# Search over biaxial strain in the (0001) plane for a target minimum direct gap of NaLiS2 (P6_3/mmc)

I wanted to find the biaxial strain in the (0001) plane at which the minimum direct gap of NaLiS2 (P6_3/mmc) reaches 2.17 eV, within 0.01 eV, using HSE06 calculations in VASP 6.6.1. Structural relaxation was done separately, with PBE, before these runs. Only the settings 0, +0.75, +1.5 and +2.25 % are open to me for calculations.

I started at 0 % and obtained 2.02 eV. Because the first result was too low at the extreme setting, only one side of the range is left to search. I took +1.5 % next and obtained 2.12 eV. The linear estimate from the two latest runs is +2.25 %. Taking the nearest setting, +2.25 %, I obtained 2.17 eV. The result lies within the tolerance of the target, so no further runs are needed.